Task: among 12 crystals with the Heusler structure, locate one whose minimum optical phonon frequency lies within 7.0 cm⁻¹ of 54.6 cm⁻¹. Each candidate gets its own PBEsol calculation in VASP.

Earlier calculations give the volume per atom for each candidate, listed in the table below.

| candidate | volume per atom (Å³) |
|---|---|
| TiNi2Au | 13.1 |
| Ni2PdSn | 13.6 |
| CuAu2Sn | 17.3 |
| Li2TiAl | 14.5 |
| ScInPt2 | 17.2 |
| Li2LaIn | 21.7 |
| LiSnPb2 | 26.2 |
| Li2AgAu | 14.6 |
| MnAlFe2 | 11.0 |
| AgPd2Ru | 15.1 |
| MnNi2Sb | 13.3 |
| LiGa2Sn | 20.0 |

The choice follows a trend from earlier results: in crystals with the Heusler structure, the volume per atom and minimum optical phonon frequency mostly move in opposite directions, so a larger volume per atom points to a lower minimum optical phonon frequency.

We start with Ni2PdSn and get 157.6 cm⁻¹. Above target, so a larger volume per atom is next: LiGa2Sn (20.0 Å³) gives 94.8 cm⁻¹. We need a lower value and turn to Li2LaIn, with a larger volume per atom of 21.7 Å³. It returns 93.7 cm⁻¹. That is too high, so we move to a crystal with a larger volume per atom: LiSnPb2, at 26.2 Å³. It gives 54.9 cm⁻¹. This crystal is the one the search looks for, so it stops here.